We look for the biaxial strain in the (0001) plane at which AlGaInP3 (P3m1) has a mean nearest-neighbour distance of 2.4004 Å (to within 0.0008 Å), using r2SCAN in the unnamed code. Runs can be performed at 0, +1, +2 and +3 %, but not at any intermediate setting.

We start at 0 %, which gives 2.3898 Å.

Given that stretching a crystal usually moves its atoms apart, we step from a result that is too low to +2 %. There we find 2.4007 Å.

That result meets the target of 2.4004 Å within the tolerance, and we stop after two runs.